Pressure as a control on the band gap of GeTe (R3m)

At which pressure does the band gap of GeTe (R3m) reach 0.38 eV, within 0.02 eV? We answer this with r2SCAN calculations in VASP. The calculations can be set up for the following settings and no others: 0, 1.5, 3, 4.5 and 6 GPa.

The first run, at 4.5 GPa, gives 0.28 eV. Since the value is too low and the direction is unknown, we try 1.5 GPa. This gives 0.48 eV. Fitting a straight line to the last two results puts the target near 3.0 GPa. The run at 3 GPa, the nearest setting, gives 0.37 eV. The deviation from the target of 0.38 eV is within the tolerance, so no further runs are needed.